We search for the strain along [001] under uniaxial stress that brings the Young's modulus of Sc2InN3 (I4/mmm) to 312.03 GPa, with a tolerance of 1.00 GPa. Each run uses PBEsol in Quantum ESPRESSO. The choice of settings is limited to -2.4, -1.2, 0, +1.2 and +2.4 %.

The search begins at 0 %, with a result of 325.31 GPa. This is too high, and one run does not show which way to go. A second run at -1.2 % gives 330.61 GPa. Fitting a straight line to the last two results puts the target near +3.0 %. The run at +2.4 %, the nearest setting, gives 311.59 GPa. The value is close enough to the target, so the search ends after three runs.

Below, the runs described above are listed in the order they were made.

| strain (%) | Young's modulus (GPa) |
|---|---|
| 0 | 325.31 |
| -1.2 | 330.61 |
| 2.4 | 311.59 |